### Screening crystals that contain germanium by mean nearest-neighbour distance

Goal: find which of 10 crystals that contain germanium has a mean nearest-neighbour distance of 2.598 Å, within 0.030 Å. We calculate the mean nearest-neighbour distance one candidate at a time with rVV10 in the unnamed plane-wave code. The candidates with their known mean atomic mass:

```
candidate	mean atomic mass (u)
MgGe2SnO5 (P3m1)	40.9
Ge3Sn2Pb3Te2Se6 (Cm)	112.9
Ge2Te (P2_1/m)	91.0
Ge4Te2SeS (Pm)	82.1
ScGeSb3S7 (P3m1)	58.9
WGeSe2S2 (Cm)	79.8
MgGe2PbO5 (P3m1)	50.8
GeF4 (C2/c)	29.7
GeSnF4 (P2_1)	44.6
PtGeSe2S2 (P2/m)	81.6
```

In earlier results for crystals that contain germanium, those with a higher mean atomic mass mostly showed a larger mean nearest-neighbour distance. So we lean on the mean atomic mass when choosing.

First candidate: WGeSe2S2, with a mean nearest-neighbour distance of 2.427 Å. Below target. Next is Ge2Te, with a higher mean atomic mass (91.0 u). Result: 2.581 Å. That settles it: this is the crystal we were looking for.